### Crystals that contain hafnium: selection by band gap

Question: which of 11 crystals that contain hafnium has a band gap of 1.00 eV, within 0.20 eV? The band gap is calculated with r2SCAN+D3(BJ)-ATM in the unnamed code, one candidate at a time.

The mean atomic mass of each candidate is already known:

| candidate | mean atomic mass (u) |
|---|---|
| HfTiO4 (Cmmm) | 48 |
| Sr2HfSiO6 (Fm-3m) | 48 |
| HfSiGeSnO8 (Imm2) | 44 |
| HfO2 (rutile) | 70 |
| ZrHfO4 (I-4m2) | 56 |
| HfSnO4 (F-43m) | 60 |
| HfSiO4 (P-6m2) | 45 |
| Hf3AlN (Cmcm) | 115 |
| ZrHfP2I2 (Pm) | 98 |
| HfSiO4 (F-43m) | 45 |
| ZrHfO4 (Pmmn) | 56 |

In earlier results for crystals that contain hafnium, mean atomic mass and band gap mostly move in opposite directions, with a higher mean atomic mass corresponding to a smaller band gap. Candidates are chosen accordingly. ZrHfO4 (Pmmn) is taken first. Result: 4.78 eV. This is too high, so a crystal with a higher mean atomic mass is next: Hf3AlN, with a mean atomic mass of 115 u. It gives 0.00 eV. The straight line through the two latest results reaches the target near a mean atomic mass of 103 u. The nearest candidate left is ZrHfP2I2, at 98 u, which gives 1.89 eV. Search ended without a match. From the results obtained and the search rule, the wanted crystal should have a mean atomic mass between 98 u and 115 u. No untried candidate falls in this interval. Closest result: ZrHfP2I2, with 1.89 eV.